Our question is simple to state: what biaxial strain in the (001) plane brings the strain normal to the plane of GaIn3N4 (Pm) to 1.17 %, to within 0.10 %? Calculations with PBE in VASP 6.6.1 will tell us. Runs are available at -1.5, -0.75, +0.75 and +1.5 % and at no other settings.

Our starting point is +1.5 %, which gives -1.17 %. Our current value is too low. Because a crystal that is stretched in a plane usually gets thinner across it, the next run uses -0.75 %, and the result is 0.60 %. The straight line through our last two points crosses the target near -1.47 %. Running at -1.5 %, the closest setting, gives 1.21 %. This is within the tolerance of the target, so the search ends here after three runs.